Among 14 crystals of space group Im-3m, the task is to find one with a Debye temperature of 475.14 K, within 10.00 K. The Debye temperature is calculated with PBEsol in Quantum ESPRESSO 7.5, one candidate at a time. From earlier calculations, the mean nearest-neighbour distance is already known for each candidate. The values are as follows.

| candidate | mean nearest-neighbour distance (Å) |
|---|---|
| Sc4Al3Ru | 2.857 |
| Ta7W | 2.823 |
| Ti3Ru4Si | 2.602 |
| Nb7Au | 2.820 |
| Al3Ni4Sn | 2.542 |
| Mg4AuRh3 | 2.696 |
| TaW7 | 2.741 |
| Cs3RbCl4 | 3.487 |
| AlRu4Si3 | 2.525 |
| TiAl3Ru4 | 2.592 |
| ScZr3Ru4 | 2.785 |
| Sc3TiRu4 | 2.711 |
| ScTi3Ru4 | 2.661 |
| Cs4ICl3 | 3.645 |

The selection is guided by a trend seen in earlier results for crystals of space group Im-3m: a larger mean nearest-neighbour distance mostly comes with a lower Debye temperature. The search begins with Mg4AuRh3. Its Debye temperature is 354.70 K. The result is below the target. We therefore move to a crystal with a smaller mean nearest-neighbour distance, namely AlRu4Si3 (2.525 Å), which gives 543.31 K. From the last two results, a straight line reaches the target at a mean nearest-neighbour distance of roughly 2.587 Å. The remaining candidate closest to this is TiAl3Ru4, at 2.592 Å, and it gives 505.81 K. This is too high, so the next candidate has a larger mean nearest-neighbour distance: ScTi3Ru4, whose mean nearest-neighbour distance is 2.661 Å. It gives 478.01 K. That value is close enough to 475.14 K, so this crystal is the one sought, found after four runs.